At which biaxial strain in the (001) plane does Al3B5C (Amm2) attain a volume per atom of 7.98 Å³, within a tolerance of 0.04 Å³? Calculations with PET-OMAD-S in UPET are used to answer this. Calculations are available only at the following settings: -3, -1.5, 0, +1.5 and +3 %.

At 0 %, the starting point, the calculation returns 8.43 Å³. The present value is too high. As stretching a crystal usually gives it more volume, the appropriate next setting is -3 %. The calculation at this setting gives 7.99 Å³. The result matches the target within the tolerance, and the workflow stops after two runs.